## Screening oxygen-doped crystals for a chosen change in volume per atom

The search covers 12 oxygen-doped crystals, looking for a change in volume per atom of 1.564 % within 0.200 %. I calculated the change in volume per atom for one candidate at a time, with PBE in VASP 6.6.1. Earlier calculations give the distance to the site's neighbours for every candidate, listed here:

```
candidate  crystal structure                                                               defect  mean distance to neighbours (Å)
GaInP2                  R-3m                                            O-doped, cell of 28 atoms                            2.674
GaAl3N4                   Pm                                            O-doped, cell of 32 atoms                            2.025
SiGe5N8                 R-3m                                            O-doped, cell of 28 atoms                            2.050
Na3Ag2Cl5               R-3m                                            O-doped, cell of 30 atoms                            2.592
Al2AsP                 P-4m2                                            O-doped, cell of 32 atoms                            2.097
YScGaN3                 P3m1                                            O-doped, cell of 24 atoms                            2.313
WN                   WC type  O-doped, +1.2% biaxial strain in the (0001) plane, cell of 36 atoms                            2.349
ZrN                NiAs type                                            O-doped, cell of 36 atoms                            2.336
HfTiC2                  R-3m                                            O-doped, cell of 28 atoms                            2.313
Ta5NbN3                   Cm                                            O-doped, cell of 27 atoms                            2.183
Si2GeN4                I-42d                                            O-doped, cell of 28 atoms                            1.922
Y2Sc2InN5               C2/m                                            O-doped, cell of 30 atoms                            2.427
```

Among oxygen-doped crystals, a larger distance to the site's neighbours has mostly gone with a smaller change in volume per atom in earlier results. I used that to guide the choice. For the first run I took O-doped GaInP2, and the result is -0.452 %. Since the value falls short, the next candidate is O-doped WN, whose distance to the site's neighbours of 2.349 Å is smaller. The result is 1.514 %. That is close enough to 1.564 %, so the search stops with this crystal.